Among 10 crystals that contain tin, one with a maximum zone-centre phonon frequency without LO shift of 710.54 cm⁻¹, within 20.00 cm⁻¹, was sought. Candidates were calculated one after another with MACE-MPA-0+D3(BJ) in MACE. Earlier calculations had already given the bulk modulus for every candidate. These values are shown in the table.

```
candidate,structure,bulk modulus (GPa)
LiLaSn2O6,Fm-3m,161.5
SiSn2PbO8,C2,101.0
Al2CdSnO6,P-3m1,119.5
TiSn3Se8,P-3m1,24.1
ZrSnSe2S2,Pm,40.4
Ba3Zr2SnO9,P4/mmm,148.5
TiSn3Se5S3,P3m1,31.3
SiGe2SnO8,Cmm2,225.5
SrSn2PbO6,Pmm2,128.4
VSnS4,P3m1,45.2
```

Among crystals that contain tin, a higher bulk modulus had mostly gone with a higher maximum zone-centre phonon frequency without LO shift in earlier results. The search used this as a guide, within crystals that contain tin only.

For TiSn3Se8, the first candidate, the result was 234.44 cm⁻¹.

Below target, so the search moved to a higher bulk modulus: Ba3Zr2SnO9 (148.5 GPa) gave 721.33 cm⁻¹.

This was the crystal sought, and the search for 710.54 cm⁻¹ ended after two runs.